Screening bismuth-doped crystals that contain germanium for a set value of substitution energy

Candidates from a set of 15 bismuth-doped crystals that contain germanium are calculated in turn, with PBEsol in VASP, until one has a substitution energy within 0.20 eV of 1.01 eV. For each candidate, the change in volume per atom is already available from previous calculations.

<table>
<tr><th>candidate</th><th>crystal structure</th><th>defect</th><th>change in volume (%)</th></tr>
<tr><td>Si3Ge3N8</td><td>P-6</td><td>Bi-doped, cell of 28 atoms</td><td>4.1</td></tr>
<tr><td>Si2Ge3C</td><td>P3m1</td><td>Bi-doped, cell of 24 atoms</td><td>3.4</td></tr>
<tr><td>GeSb2Te2Se2</td><td>R-3m</td><td>Bi-doped, cell of 28 atoms</td><td>1.4</td></tr>
<tr><td>Si9Ge</td><td>I-4</td><td>Bi-doped, cell of 40 atoms</td><td>1.4</td></tr>
<tr><td>Si3Ge</td><td>R3</td><td>Bi-doped, cell of 24 atoms</td><td>2.7</td></tr>
<tr><td>GeSnO4</td><td>P-42_1m</td><td>Bi-doped, cell of 24 atoms</td><td>3.4</td></tr>
<tr><td>Mg2SiGeO6</td><td>R3</td><td>Bi-doped, cell of 40 atoms</td><td>5.9</td></tr>
<tr><td>GeSn2Te4</td><td>P-1</td><td>Bi-doped, cell of 35 atoms</td><td>0.8</td></tr>
<tr><td>SiGeO4</td><td>C222_1</td><td>Bi-doped, cell of 24 atoms</td><td>7.5</td></tr>
<tr><td>Ge3Sn3N8</td><td>P-6</td><td>Bi-doped, cell of 28 atoms</td><td>1.2</td></tr>
<tr><td>SiGe</td><td>zinc blende</td><td>Bi-doped, cell of 32 atoms</td><td>2.2</td></tr>
<tr><td>Ge7Sn</td><td>P3m1</td><td>Bi-doped, cell of 32 atoms</td><td>1.0</td></tr>
<tr><td>PtGe2</td><td>Pnnm</td><td>Bi-doped, cell of 24 atoms</td><td>3.4</td></tr>
<tr><td>PdIrGe</td><td>P4/nmm</td><td>Bi-doped, cell of 24 atoms</td><td>2.9</td></tr>
<tr><td>Si4Ge</td><td>R-3m</td><td>Bi-doped, cell of 30 atoms</td><td>1.9</td></tr>
</table>

For bismuth-doped crystals that contain germanium, earlier results indicate that the substitution energy is mostly higher where the change in volume per atom is larger. This serves as a guide.

Bi-doped GeSn2Te4 is calculated first and gives a substitution energy of 0.14 eV.

A value below the target calls for a larger change in volume per atom. The choice is Bi-doped Si9Ge, whose change in volume per atom is 1.4 %, and its result is 1.42 eV.

By a linear estimate from the last two results, the target corresponds to a change in volume per atom near 1.2 %. Bi-doped Ge3Sn3N8, with 1.2 %, is the closest remaining candidate and gives 2.75 eV.

Contrary to the expected tendency, Bi-doped Ge3Sn3N8 lies further from the target than before. The change in volume per atom alone does not decide the outcome, and the search goes on. To bring the value down, a candidate with a smaller change in volume per atom is taken: Bi-doped Ge7Sn, at 1.0 %. The result is 0.82 eV.

This is the crystal sought. The search ends after four runs.